Search of crystals of space group C2/c that contain oxygen for a given density

The 10 crystals of space group C2/c that contain oxygen are searched for a density of 5.543 g/cm³, within 0.090 g/cm³, by calculating one candidate at a time with PBEsol in VASP. Already known for all candidates is the mean atomic mass:

| candidate | mean atomic mass (u) |
|---|---|
| LiVO3 | 21.2 |
| SnSeO4 | 43.6 |
| V3O5 | 29.1 |
| CdSi2SnO6 | 38.3 |
| Ce3ZrO8 | 53.3 |
| ZnGeO3 | 37.2 |
| Co2Te3O8 | 48.4 |
| Ta2O5 | 63.1 |
| HfMo2O8 | 45.3 |
| Li2HfO3 | 40.1 |

For crystals of space group C2/c that contain oxygen, earlier results link a higher mean atomic mass mostly to a higher density. The search uses this to choose candidates.

The first candidate is V3O5, with a density of 4.851 g/cm³. The result is too low, so ZnGeO3 follows, with a higher mean atomic mass of 37.2 u. It yields 5.525 g/cm³. The value falls inside the tolerance, so the search stops with this crystal.